### Screening films that contain cadmium by ionisation energy

Among 12 films that contain cadmium, one with an ionisation energy of 5.394 eV to within 0.060 eV is sought. Each candidate in turn is calculated with PBE in VASP. The structures entering these calculations are those obtained earlier by relaxation with PBEsol.

The table below lists the band gap of each candidate, taken from calculations made earlier.

```
candidate           crystal structure                   film  band gap (eV)
HgCdSe2(11-20)                   P3m1                  8.7 Å          1.135
CdS(10-10)                   wurtzite                  3.6 Å          2.023
CaCdF4(11-20)                    R-3m                  7.6 Å          4.062
NaLaCd4P4(100)                   P2/m                 14.0 Å          1.000
Cd2TeSe(11-20)                    R3m                  8.9 Å          1.396
CdHgTeS(11-20)                      –  9 Å, S at the surface          0.592
Mg2CdO3(110)                   I4/mmm                  6.7 Å          1.453
ZnCdTeSe(11-20)                  P3m1                  4.3 Å          2.410
Zn2Cd3Se2S3(11-20)                R3m                  6.1 Å          1.849
Mg2Zn2CdS5(11-20)                 R3m                  5.9 Å          2.614
Cd2Pb3Te5(100)                   C2/m                 19.2 Å          0.449
ZnCdHgTe3(010)                   Imm2                  9.0 Å          1.170
```

Previous results for films that contain cadmium show band gap and ionisation energy rising mostly together, those with a larger band gap having a higher ionisation energy. This guides the selection.

First, Cd2Pb3Te5(100) is calculated. Its ionisation energy comes out as 4.826 eV. The result is too low. The next candidate therefore has a larger band gap: ZnCdHgTe3(010), at 1.170 eV, which gives 5.025 eV. A straight line through the last two results puts the target at a band gap of about 2.507 eV. Among the crystals left, ZnCdTeSe(11-20) comes nearest, with 2.410 eV, and it gives 5.722 eV. The last two results, joined by a straight line, point to a band gap of about 1.826 eV. The next candidate is Zn2Cd3Se2S3(11-20), whose band gap of 1.849 eV comes closest, and it gives 5.767 eV. Against the rule of thumb, Zn2Cd3Se2S3(11-20) moved the value away from the target. The band gap alone does not decide the result, and the search continues. Since the value is too high, Cd2TeSe(11-20) is chosen next for its smaller band gap of 1.396 eV. It yields 5.433 eV. This crystal meets the target, and the search ends after five runs.